## Finding the biaxial strain in the (001) plane that gives NbGe2 (I4/mmm) a chosen in-plane stress

Calculations with PBEsol in GPAW are used to find the biaxial strain in the (001) plane at which the in-plane stress of NbGe2 (I4/mmm) comes to −4.042 GPa, within 0.500 GPa. Only the settings -1.5, -0.75, +0.75 and +1.5 % are available for runs.

The first run, at −1.5 %, gives −5.431 GPa. It is known that more stretching needs more tensile stress. As the value obtained so far is too low, the search moves to −0.75 %, and the result there is −2.694 GPa. Neither of the adjacent settings −1.5 % and −0.75 % gives a result within the tolerance, although the target of −4.042 GPa lies between them. The nearer one is −0.75 %, with −2.694 GPa. If the result varied linearly between them, the target would be reached at about −1.12 %.